Search over strain along [100] under uniaxial stress for a specified mean nearest-neighbour distance of Nb2AsP (Cm)

The question is at which strain along [100] under uniaxial stress the mean nearest-neighbour distance of Nb2AsP (Cm) reaches 2.5641 Å, within 0.0007 Å. Calculations with PBE in VASP are used to answer it. No settings other than -1.6, -0.8, 0, +0.8 and +1.6 % could be computed in this series.

A first calculation was made at 0 %. It gave 2.5607 Å.

It is known that stretching a crystal usually moves its atoms apart. As the present value is too low, the search moved to +0.8 %, which gave 2.5641 Å. The target is thus met within the tolerance, and the search concludes.